Finding a crystal with a chosen effective hole mass among crystals that contain silicon

Which of 15 crystals that contain silicon has an effective hole mass of 1.358 mₑ, within 0.060 mₑ? We calculate the effective hole mass for one candidate at a time, using PBEsol in VASP 6.6.1.

We start from values found in earlier calculations. The following table gives the minimum direct gap for each candidate.

| candidate | structure | minimum direct gap (eV) |
|---|---|---|
| HfSi4GeN8 | F-43m | 3.192 |
| SiO2 | P4_2/mnm | 5.318 |
| Hf5SiN8 | F-43m | 1.095 |
| HfSiGeN4 | Cm | 0.415 |
| HfSi2GeO8 | C2/m | 3.243 |
| Zr2HfSiO8 | I-4 | 4.225 |
| Si3SnC4 | Amm2 | 1.257 |
| Ti2SiGeO8 | I-4m2 | 2.805 |
| Si2PbN4 | Cc | 1.142 |
| Ag2SiO3 | Cmcm | 0.979 |
| Y3ScSi6N8O6 | Cm | 2.964 |
| CaCu2SiSeS3 | Cm | 1.705 |
| Zr2HfSiO8 | Pmm2 | 1.761 |
| WSi2GeO8 | P3m1 | 2.504 |
| Al3Si6N11 | P4bm | 1.216 |

Among crystals that contain silicon, a larger minimum direct gap has mostly gone with a larger effective hole mass in earlier results. This helps us decide which candidate to try.

We start the search with Ti2SiGeO8 and obtain 2.000 mₑ. Too high. To bring the value down, we move to a smaller minimum direct gap. The next candidate is Hf5SiN8 with 1.095 eV, and it gives 0.704 mₑ. The last two results define a straight line. It reaches the target at a minimum direct gap of roughly 1.958 eV, so we take Zr2HfSiO8 (Pmm2), with 1.761 eV. The result is 1.330 mₑ. That value is near enough to the target, and we stop here with this crystal.